The target is a minimum direct gap of 4.59 eV for Ga2O3 (Ia-3), with a tolerance of 0.04 eV. The setting varied is the pressure. Each run uses mBJ in VASP. The geometries used here come from an earlier relaxation with PBE. The set of possible settings was limited to 0, 5, 10 and 20 GPa.

The starting point is 0 GPa. It gives 4.37 eV.

Since the first setting lies at one end of the range, a result that is too low leaves only one side open. The search moves to 10 GPa. This run gives 4.81 eV.

A linear estimate from the last two points puts the target near 5.0 GPa. We run at 5 GPa, the closest setting available. The result is 4.60 eV.

The tolerance is met, and the search stops after three runs.